Finding the strain along [0001] under uniaxial stress that gives AlIn2N3 (P-3m1) its wanted minimum direct gap

This search asks at which strain along [0001] under uniaxial stress AlIn2N3 (P-3m1) reaches a minimum direct gap of 1.391 eV, within 0.030 eV. VASP with PBEsol supplies the values. Only the settings -2.4, -1.2, 0, +1.2 and +2.4 % are available for a run, and the search stays within them.

We start at 0 % and obtain 1.175 eV.

The result lies below the target, and one run leaves the direction open. We therefore calculate at -1.2 % and find 1.295 eV.

Drawing a straight line through the last two results, we expect the target at about -2.2 %. The closest setting we can use is -2.4 %, which yields 1.406 eV.

This meets the target of 1.391 eV within the tolerance, after three runs in total.